This workflow searches 10 crystals of space group Cmcm for a density of 6.51 g/cm³, accepting results within 0.05 g/cm³. Each candidate is calculated in turn with r2SCAN+D3(BJ) in GPAW.

Below, the candidates are listed together with their mean atomic mass, which is known beforehand.

```
candidate  mean atomic mass (u)
CuBiSCl2                     75
O                            16
LiBiSCl2                     64
TiSe5                        74
NbCuSe2O7                    39
NbAuSe2O7                    51
AgBiSCl2                     84
WO3                          58
TaSe5                        96
NbAgSe2O7                    43
```

Among crystals of space group Cmcm, a higher mean atomic mass has mostly gone with a higher density in earlier results. The search uses this to decide which candidate to try.

The first candidate is CuBiSCl2, with a calculated density of 5.84 g/cm³. Too low. The next choice is AgBiSCl2, whose mean atomic mass of 84 u is higher, and it yields 5.88 g/cm³. As the value falls short of the target, a crystal with a higher mean atomic mass is chosen next. This is TaSe5, at 96 u, and the result is 6.49 g/cm³. The value is close enough to 6.51 g/cm³, so this is the crystal required.